# Finding the strain along [010] under uniaxial stress at which ZrS3 (P2_1/m) reaches a set volume per atom

At which strain along [010] under uniaxial stress does the volume per atom of ZrS3 (P2_1/m) reach 19.420 Å³, within 0.030 Å³? I answer this with HSE06+D3(BJ) calculations in the unnamed plane-wave code. Only the following settings can be used for a run: -3, -1.5, 0, +1.5 and +3 %.

The run at 0 % comes first and gives 19.755 Å³.

At this point the result was too high. It is known that stretching a crystal usually gives it more volume, so the next run used −3 % and gave 19.432 Å³. The value is within the tolerance, which completes the search in two runs.